Runs with PBE in VASP 6.6.1 are used to locate the thickness of a film with (110) faces at which the ionisation energy of GaSb (zinc blende) equals 4.477 eV, within 0.008 eV. Runs can be set up at 4.4, 8.8, 13.2 and 17.6 Å. Intermediate settings are not possible.

Starting at 4.4 Å, the result is 4.823 eV.

The starting setting was the end of the available range, and its value was too high. The search can move in one direction only. Next: 8.8 Å, giving 4.531 eV.

Not yet far enough. Continuing in the same direction to 13.2 Å gives 4.476 eV.

The target was 4.477 eV, and this result is within tolerance. Done.